**Finding the pressure that gives Sc2InN3 (Immm) a chosen density**

The pressure is varied until the density of Sc2InN3 (Immm), calculated with PBE in SIESTA, lies within 0.009 g/cm³ of 5.694 g/cm³. Calculations are available only at 0, 2, 4 and 6 GPa.

The search starts at 0 GPa, which gives 5.631 g/cm³. So far the result is too low, and pressure raises the density. The search therefore continues with 4 GPa, giving 5.752 g/cm³.

By a straight line through the last two points the target lies at about 2.1 GPa. The run at 2 GPa, nearest to it, gives 5.692 g/cm³. This meets the target of 5.694 g/cm³ within the tolerance after three runs.